We search 9 crystals of four elements for one with a band gap of 2.41 eV, allowing 0.10 eV either way. Each candidate is calculated on its own, with r2SCAN in VASP 6.6.1. The crystal structures themselves come from an earlier relaxation with PBE, a separate method. Here is the mean atomic mass of each candidate, which is already known:

```
candidate   structure  mean atomic mass (u)
TaGeSnC          P3m1                 96.08
Sr2TiSnO6        P4mm                 43.78
NaLiBi2O6        Cmmm                 54.39
La2YAl3O9        Cmmm                 39.44
Ba2VRuO6       P4/mmm                 52.27
SnPbTeS            Cm                121.39
SrSi2PbO6      P4/mmm                 44.70
AlIn2Sb2As       P3m1                 95.84
KNaNiF4          I4mm                 28.11
```

Here is a helpful pattern from earlier results: among crystals of four elements, the band gap mostly falls as the mean atomic mass rises. So we let the mean atomic mass guide our choice. The first candidate is TaGeSnC, which gives 0.00 eV. We are below the target, which points to a lower mean atomic mass. The next candidate is SrSi2PbO6, with a mean atomic mass of 44.70 u, and it gives 2.47 eV. This is the one we were after, with the target of 2.41 eV met, and the search ends after two runs.